For TlF (single layer), we search for the share of F replaced by H that gives a band gap of 3.5 eV, within 0.2 eV, using PBE as implemented in Quantum ESPRESSO. We compute this quantity only at 0, 25, 50, 75 and 100 %.

At 50 %, the calculation yields 1.5 eV. This lies below the target, and one point cannot show how the value changes, so a second run follows at 0 %. It gives 3.6 eV. With this value inside the tolerance around the target of 3.5 eV, the search concludes.